For PdAs2 (I4/mmm), we vary the biaxial strain in the (001) plane until the density matches 8.427 g/cm³ to within 0.010 g/cm³, calculated with PBE+D3(BJ) in GPAW 26.7.0. Only the settings -1.2, 0, +1.2 and +2.4 % are admissible for the calculations.

At +2.4 %, the initial calculation yields 8.184 g/cm³.

+1.2 % is chosen next because the value is too low and stretching a crystal usually lowers its density. This run gives 8.264 g/cm³.

A straight line through the last two runs reaches the target at about -1.2 %. The nearest available setting, -1.2 %, gives 8.420 g/cm³.

This value falls inside the tolerance, which concludes the search.